### Dependence of the ionisation energy of AlP (zinc blende) on thickness of a film with (110) faces

Aim: to find the thickness of a film with (110) faces at which the ionisation energy of AlP (zinc blende) reaches 5.783 eV, within 0.004 eV. Method: TPSS calculations in VASP. Structural relaxation preceded these calculations and was done with PBE. Calculations can be carried out at the following settings only: 3.9, 7.8, 11.7 and 15.6 Å.

First setting: 3.9 Å. Result: 6.102 eV. The first run used an end setting of the range and its result was too high, so only settings on one side remain. The next is 7.8 Å, which gives 5.846 eV. The change was in the right sense but too small. A run further along, at 11.7 Å, yields 5.795 eV. Right direction, insufficient step. Next run at 15.6 Å: 5.786 eV. This meets the target of 5.783 eV within the tolerance, and the search stops here.

The table below records every run in the sequence in which it was made.

| thickness (Å) | ionisation energy (eV) |
|---|---|
| 3.9 | 6.102 |
| 7.8 | 5.846 |
| 11.7 | 5.795 |
| 15.6 | 5.786 |